Among 11 point defects in crystals that contain carbon, one is sought whose maximum gap near the Fermi level lies within 0.10 eV of 1.85 eV. Candidates are calculated one after the other, using PBEsol in VASP.

Earlier calculations provide these values of the distance to the site's neighbours:

| candidate | crystal structure | defect | mean distance to neighbours (Å) |
|---|---|---|---|
| Si4GeC5 | Imm2 | 12.5% B | 1.731 |
| CaCO3 | R-3c | 25% Al | 1.700 |
| SiC | R3m | 6.67% Al | 1.985 |
| SiCO4 | C222_1 | Al-doped, cell of 24 atoms | 1.733 |
| SiSnC2 | P3m1 | P-doped, cell of 32 atoms | 1.917 |
| TiSi5C6 | P3m1 | 16.7% N | 1.924 |
| B6SeC3S2 | – | Te-doped, sheet, cell of 36 atoms | 2.250 |
| C | diamond | Al-doped, cell of 32 atoms | 1.813 |
| ZrSiC2 | P6_3mc | 12.5% Sc, +1% biaxial strain in the (0001) plane | 2.167 |
| SnC | P6_3mc | N-doped, cell of 32 atoms | 2.198 |
| Mg3TeC | Pm-3m | Se-doped, cell of 40 atoms | 3.109 |

For point defects in crystals that contain carbon, the maximum gap near the Fermi level mostly falls as the distance to the site's neighbours rises. Earlier results show this. The choice of the next candidate follows it.

Starting with CaCO3 with 25% Al gives 4.03 eV. The result is above the target. The next candidate should have a larger distance to the site's neighbours. ZrSiC2 with 12.5% Sc, at 2.167 Å, gives 0.91 eV. The last two points, joined by a straight line, reach the target near a distance to the site's neighbours of 2.026 Å. SiC with 6.67% Al is the nearest candidate left (1.985 Å). It gives 1.80 eV. This crystal is the one sought. The search ends.